I searched 17 crystals of space group P4/mmm for a density of 7.162 g/cm³, with a tolerance of 0.200 g/cm³, calculating one candidate at a time with LDA in CP2K.

I started from the mean atomic mass, which is known for all candidates:

```
candidate	mean atomic mass (u)
CdSnTeSe	109.4
RbZn4As3	71.5
YInP2	66.4
ZrCrN2	42.8
ScInP2	55.4
SnPb3Te3S	144.4
LaSn2Pb	145.9
GaInSe2	85.6
Mg2Ge2Te3Se	82.0
Al8NiCuMo2	44.2
Ga2SbP	73.0
NiSiH6	11.6
TiVB2	30.1
Al5Mo3	52.8
YInN2	57.9
MnGa	62.3
ZnCu	64.5
```

I chose the next candidate using a trend from earlier results: for crystals of space group P4/mmm, a higher mean atomic mass mostly means a higher density. The first run, on Al8NiCuMo2, gives 4.410 g/cm³. To bring the value up, CdSnTeSe is chosen for its higher mean atomic mass (109.4 u). Result: 6.967 g/cm³. So CdSnTeSe, at 6.967 g/cm³, meets the target of 7.162 g/cm³ after two runs.